### Finding the biaxial strain in the (0001) plane that gives CaH2O2 (P-3m1) the wanted strain normal to the plane

To find the biaxial strain in the (0001) plane that brings the strain normal to the plane of CaH2O2 (P-3m1) to −0.352 %, within a tolerance of 0.070 %, a sequence of PET-OMat-S+D3(BJ) calculations was run with UPET. Only the settings -1.5, -0.75, +0.75 and +1.5 % are accessible to the calculations, which restricts the comparison to these points.

The first run, at +1.5 %, gives −0.595 %. The result so far was too low, and since a crystal that is stretched in a plane usually gets thinner across it, the next run used −0.75 %, which gave 0.442 %.

Drawing a straight line through the last two points suggests roughly +0.97 %, so the run is made at the nearest setting, +0.75 %, which yields −0.386 %. Since this meets the target of −0.352 % within the tolerance, the search ended here, having required three runs in all.